The task is to find the thickness of a film with (100) faces at which MgZnO2 (Pmn2_1) has a band gap of 2.14 eV, within 0.01 eV. I use PBEsol calculations in VASP for it. I can run the calculations at 4.9, 6.5, 8.2 and 9.8 Å and at no other settings.

The first run, at 9.8 Å, gives 2.08 eV. A value below the target came from the very first run, which used an extreme setting. Only the settings on the opposite side are left, and 6.5 Å is tried next, giving 2.21 eV. The results at 6.5 Å and 9.8 Å lie on either side of the target, so 8.2 Å is next. It gives 2.14 eV. That is within the tolerance, and the search stops here.